Among 12 crystals that contain phosphorus, a crystal with a lattice thermal conductivity at 300 K of 27.4 W/(m K), within 2.0 W/(m K), is sought. Each candidate is calculated in turn with PET-OMat-S+D3(BJ) using UPET 0.3.1.

Earlier calculations give the following values of Debye temperature for the candidates.

```
candidate	elastic Debye temperature (K)
Al2GaAsP2 (I-4m2)	435
CsCdP (P4/nmm)	189
RbCdP (P4/nmm)	210
GaInP2 (P3m1)	336
Al2GaP2N (I-4m2)	554
ZnAgPS4 (I-4)	235
AlGa2AsP2 (Cm)	405
Al3As2P (P3m1)	418
In4SbP3 (P-43m)	253
Ga5InP6 (P3m1)	381
Mg2PI (R-3m)	327
Al2InAsP2 (Imm2)	375
```

The choice of candidates follows a trend seen in earlier results for crystals that contain phosphorus, where a higher Debye temperature mostly goes with a higher lattice thermal conductivity at 300 K.

Candidate 1 is Ga5InP6, and the result is 40.5 W/(m K). The result is too high. The next candidate, Mg2PI, has a lower Debye temperature (327 K) and gives 2.6 W/(m K). The linear estimate from the last two results is a Debye temperature of about 362 K. Al2InAsP2, with 375 K, is the nearest remaining candidate. Its result is 23.4 W/(m K). The search ends without a match. From the results so far and the rule that guided the search, the wanted crystal should have a Debye temperature between 375 K and 381 K, but none of the untried candidates lies in that interval. The closest result was that of Al2InAsP2, at 23.4 W/(m K).